**Control of the density of HfPtSi (half-Heusler) by the biaxial strain in the (001) plane**

We ask at which biaxial strain in the (001) plane the density of HfPtSi (half-Heusler) reaches 12.171 g/cm³ within 0.020 g/cm³, and answer this with PBEsol calculations in GPAW. We compute this quantity only at -1.2, 0, +1.2 and +2.4 %.

We start at 0 % and obtain 12.061 g/cm³.

So far the value is too low. The known trend that stretching a crystal usually lowers its density points toward −1.2 %, and the run there produces 12.182 g/cm³.

The result meets the tolerance, and no further runs are needed.

The runs, interpolated, reach precisely 12.171 g/cm³ at approximately −1.09 %.